We want to find the share of Ga replaced by In at which AlGa3O6 (R3) has a band gap of 2.513 eV, allowing a tolerance of 0.080 eV. The calculations use PBE in Quantum ESPRESSO. The available settings for this search are 0, 33.3, 66.7 and 100 %, so the answer has to be taken from these alone.

The first run, at 66.7 %, gives 1.996 eV. This is too low, and a single run does not show which way to go. A second run at 33.3 % gives 2.470 eV. The search is therefore complete after two runs.